### Search over biaxial strain in the (001) plane for a chosen in-plane stress of Mg2ZnO3 (C2/m)

Target: an in-plane stress of 4.8 GPa for Mg2ZnO3 (C2/m), within 0.5 GPa. Setting varied: biaxial strain in the (001) plane. Each run is calculated with PBE in VASP 6.6.1. Calculations can be performed at -1.5, -0.75, +0.75 and +1.5 % only.

A first calculation at -0.75 % gives -2.6 GPa. The current value is too low. Since more stretching needs more tensile stress, the next run uses +0.75 %, which gives 2.5 GPa. From the last two runs, a linear estimate places the target at about +1.43 %. At +1.5 %, the nearest setting available, the result is 4.9 GPa. This is within the tolerance of the target, and the search ends after three runs.